# Be3Cd3Se5S (P3m1): setting the band gap by biaxial strain in the (0001) plane

Using VASP with r2SCAN, runs for Be3Cd3Se5S (P3m1) at different values of biaxial strain in the (0001) plane are made until the band gap comes within 0.030 eV of 1.418 eV. Before these calculations, all crystal structures had been relaxed with PBE. Of all possible settings, only -4.5, -3, -1.5 and 0 % can be used in a run.

A first run is made at −4.5 % and gives 0.744 eV.

Since the opening run already used the extreme setting and fell short, the search can only move one way from here. Running −3 % next: 1.011 eV.

The value moved toward the target without reaching it. A run further along, at −1.5 %, returns 1.233 eV.

From the last two runs, a linear estimate gives roughly −0.3 %. The closest setting that can be run is 0 %, and it yields 1.410 eV.

That is within tolerance, so the search stops here.